## Search among crystals of space group Cm that contain silicon for a given density

A density of 11.121 g/cm³, with a tolerance of 0.300 g/cm³, is to be found among 12 crystals of space group Cm that contain silicon. Each candidate is calculated separately with r2SCAN in VASP.

Already known for each candidate is the mean atomic mass, as listed here:

```
candidate    mean atomic mass (u)
Si7GeSn4                    62.01
Al2SiGeO7                   24.24
Si2Ge3SnC6                  38.74
Si4Ge5Sn                    59.42
CoPt6IrSi8                 102.89
Si3Ge2Pb3C4                 74.93
Si2SnC2                     39.78
Si4PbC5                     37.96
NbSi7C8                     24.10
Si4Ge5Sn2C                  60.41
CoPt3Si4                    94.56
Si5GeSn2C2                  47.45
```

The choice was guided by a trend seen in earlier results for crystals of space group Cm that contain silicon: a higher mean atomic mass mostly comes with a higher density.

1. CoPt6IrSi8 was calculated first and gives 11.779 g/cm³.
2. This is too high, so a crystal with a lower mean atomic mass is taken next: CoPt3Si4, with a mean atomic mass of 94.56 u. It gives 11.102 g/cm³.

With the target of 11.121 g/cm³ matched within tolerance, the search ends at this crystal after two runs.